Searching among crystals that contain zinc for a crystal with a given elastic constant C11

Question: which of these 11 crystals that contain zinc reaches an elastic constant C11 of 316 GPa, within 10 GPa? I answer it by calculating candidates one by one with SevenNet-0+D3(BJ) in SevenNet.

The table below shows the formation energy for every candidate, taken from earlier calculations.

| candidate | structure | formation energy (eV/atom) |
|---|---|---|
| MgZnSi2O6 | R3 | -2.55 |
| Zn2PI | R3m | -0.37 |
| MgZnAl4O8 | F-43m | -2.91 |
| Zn5Hg2Te6S | R3m | -0.33 |
| ZnCdSiGeO6 | R3 | -1.87 |
| Mg2Zn5Te6S | R3m | -0.54 |
| Zn2SiSnO6 | R3 | -1.90 |
| Zn2GeSnO6 | R3 | -1.64 |
| MgZnIn4O8 | F-43m | -1.79 |
| HfZn2O4 | spinel | -2.23 |
| MgSc4ZnO8 | F-43m | -3.20 |

I choose using a trend from earlier results for crystals that contain zinc: where the formation energy is higher, the elastic constant C11 is mostly lower.

I start with Zn2GeSnO6, whose elastic constant C11 comes out as 292 GPa. To bring the value up I need a lower formation energy, so I calculate ZnCdSiGeO6 (-1.87 eV/atom) and find 320 GPa. This crystal is the answer, and I need no further candidates.